# Crystals of space group P4/nmm: search by bulk modulus

The task is to find, among 8 crystals of space group P4/nmm, one with a bulk modulus within 6 GPa of 206 GPa. Each candidate requires a separate r2SCAN calculation in the unnamed plane-wave code.

For each candidate, the mean nearest-neighbour distance is available from earlier calculations. The values are these:

```
candidate  mean nearest-neighbour distance (Å)
ZrNiP2                                   2.450
HfNbN                                    2.196
ThSbTe                                   3.241
ThSbSe                                   3.038
ZrSnTe                                   3.012
ThNCl                                    2.636
NaAgTe                                   3.012
CaClF                                    2.546
```

Among crystals of space group P4/nmm, a larger mean nearest-neighbour distance has in earlier results mostly gone with a lower bulk modulus. The choice of candidates follows this rule.

The first candidate is ThSbSe, with a bulk modulus of 84 GPa. Too low. Next: ZrNiP2, with a smaller mean nearest-neighbour distance (2.450 Å). Result: 162 GPa. The value is below the target, which calls for a smaller mean nearest-neighbour distance. HfNbN, at 2.196 Å, gives 220 GPa. Outcome after three runs: no match. Expected range of mean nearest-neighbour distance, from the results and the search rule: 2.196 Å to 2.450 Å. Untried candidates in this range: none. Closest result: HfNbN, at 220 GPa.